Using Quantum ESPRESSO 7.5 at the PBEsol level, we searched for the pressure giving TiNb4VN6 (Pmm2) a lattice parameter c of 9.14 Å, within 0.01 Å. The settings open to us are limited to 0, 4, 8 and 12 GPa.

At 0 GPa the result is 9.18 Å.

Pressure usually shortens the lattice parameters, as is well established. With the value too high, the search moves to 8 GPa and obtains 9.11 Å.

Drawing a straight line through the last two results suggests about 4.6 GPa. The nearest setting we can use is 4 GPa, giving 9.14 Å.

That is within the tolerance of the target, so the search stops here.

The runs described above are listed below in the order in which they were carried out.

| pressure (GPa) | c (Å) |
|---|---|
| 0 | 9.18 |
| 8 | 9.11 |
| 4 | 9.14 |